### Screening crystals of two elements for a target maximum zone-centre phonon frequency without LO shift

Among 14 crystals of two elements, we look for one whose maximum zone-centre phonon frequency without LO shift is 550.19 cm⁻¹, give or take 30.00 cm⁻¹, using r2SCAN in GPAW to calculate one candidate after another. Each candidate's volume per atom has been calculated before. The values are as follows.

```
candidate	volume per atom (Å³)
SiGe (P-6m2)	21.4
NiH (rock salt)	6.3
Zn2Sn (antifluorite)	21.3
VB2 (P6/mmm)	7.8
In2Ge (antifluorite)	26.3
SrGa2 (P6/mmm)	25.9
ZnO (rock salt)	9.7
NaGe3 (Cu3Au type)	19.1
SiGe7 (P-43m)	22.5
TaCo3 (Cu3Au type)	11.8
TiC (rock salt)	10.2
YB6 (Pm-3m)	9.8
LaHg2 (P6/mmm)	26.8
ReW (Cmmm)	15.4
```

Within crystals of two elements, earlier results link a larger volume per atom to a lower maximum zone-centre phonon frequency without LO shift in most cases. That link steers the choice.

First up is SiGe7, which gives 388.13 cm⁻¹. The value falls short, which calls for a smaller volume per atom. Next comes NaGe3, with 19.1 Å³, and it yields 229.19 cm⁻¹. The result for NaGe3 moved away from the target, against the rule of thumb, so volume per atom is not all that counts. The search continues. Since the result is too low, the search turns to TaCo3, whose volume per atom is smaller at 11.8 Å³. Its result is 278.20 cm⁻¹. That is too low, so the next candidate should have a smaller volume per atom: NiH, at 6.3 Å³. It gives 549.33 cm⁻¹. This crystal meets the target, and the search stops here.